Screening crystals that contain selenium for a target volume per atom

We look for a crystal among 17 crystals that contain selenium whose volume per atom is 31.108 Å³, to within 0.600 Å³. Each candidate is calculated in turn with PET-OMAD-S, using UPET 0.3.1. Each candidate's mean atomic mass, which is known beforehand, is given below.

```
candidate          mean atomic mass (u)
CdPb3Se4 (Pm-3m)                    131
Sn2Pb5Se2S5 (R3m)                   114
In2Sb2Te5Se (Cm)                    119
Pb2TeSe (P-4m2)                     155
HgPbTeSe (R3m)                      154
Hg3SeS2 (Imm2)                      124
Hg5Te2Se3 (R3m)                     150
Zn2SeS (F-43m)                       60
Ge4TeSe3 (R3m)                       82
Zn4Te3Se (P-43m)                     90
Sn4Se3S (Pmmm)                       93
Sc2TaNbSe6 (R3)                      84
Sc4Te2Se (R-3m)                      73
Zn3Se2S (P6_3mc)                     64
Li3PSe4 (I-42m)                      46
Ag3BiSe4 (C2/m)                     106
GaCuTeSe (P4/mmm)                    85
```

Earlier results for crystals that contain selenium show that those with a higher mean atomic mass mostly have a larger volume per atom. This guides the choice of the next candidate.

A first calculation, for Pb2TeSe, yields 42.287 Å³. This is too high, so a crystal with a lower mean atomic mass is next: Sn4Se3S, whose mean atomic mass is 93 u. It gives 25.652 Å³. Following a straight line through the last two results, the target should lie near a mean atomic mass of 113 u. The closest remaining candidate, Sn2Pb5Se2S5 at 114 u, gives 25.891 Å³. To bring the value up, we go to a higher mean atomic mass. The candidate Hg5Te2Se3, at 150 u, gives 31.144 Å³. Since this is within the tolerance of the target, no further crystals need to be examined.